**Which pressure gives ZnBeGe2N4 (I-4) the band gap we want**

Take ZnBeGe2N4 (I-4). Which pressure gives it a band gap of 2.323 eV, to within 0.010 eV? We'll find out by running BEEF-vdW in VASP. We can't pick any setting we like. We can run at 0, 1.5, 3 and 4.5 GPa, and only there.

At 0 GPa, the result is 2.299 eV. That's our starting point.

Too low at the extreme setting. So we can drop that end and look only the other way. 3 GPa is next. The result is 2.400 eV.

Now we've bracketed it. The answer is somewhere between 0 GPa and 3 GPa. Next run: 1.5 GPa. Result: 2.350 eV.

0 GPa and 1.5 GPa are neighbours. The target of 2.323 eV lies between their results. Neither result is within the tolerance, though. The closest is 0 GPa, with 2.299 eV. A straight line between the two reaches 2.323 eV at about 0.7 GPa.